**Tuning the bulk modulus of In6As5P (Cm) by share of In replaced by Al**

This search varies the share of In replaced by Al for In6As5P (Cm). The target is a bulk modulus of 56 GPa, give or take 1 GPa. The calculations use PET-OMat-S in UPET. The runs are limited to 0, 33.3, 66.7, 83.3 and 100 %.

First run: at 66.7 %, the value is 63 GPa.
Too high so far. To find the direction, we try 100 %. The result is 70 GPa.
A linear estimate from the last two runs points to about 33 %. We run at 33.3 %, the closest setting available. The result is 56 GPa.
This falls within the tolerance of the target value, 56 GPa. The search ends after three runs.